Which of 10 crystals with the fluorite structure has a maximum zone-centre phonon frequency without LO shift of 171.6 cm⁻¹, within 8.0 cm⁻¹? We calculate the maximum zone-centre phonon frequency without LO shift for one candidate at a time with PBE in Quantum ESPRESSO.

For each candidate, the volume per atom is known from earlier calculations. The table shows these values.

| candidate | volume per atom (Å³) |
|---|---|
| SrBr2 | 34.44 |
| PbCl2 | 29.33 |
| BaBr2 | 39.17 |
| ZnF2 | 10.87 |
| BaCl2 | 33.66 |
| RuSi2 | 15.23 |
| CrSi2 | 15.28 |
| CdF2 | 13.78 |
| SrF2 | 16.66 |
| NiCu2 | 13.73 |

For crystals with the fluorite structure, earlier results link the two properties. Those with a larger volume per atom mostly have a lower maximum zone-centre phonon frequency without LO shift. The next candidate is chosen on this basis. Candidate 1 is CdF2, with a result of 285.2 cm⁻¹. This is too high. So a crystal with a larger volume per atom is next: PbCl2, with 29.33 Å³. It gives 166.5 cm⁻¹. This is the one that was looked for. The search stops after two runs.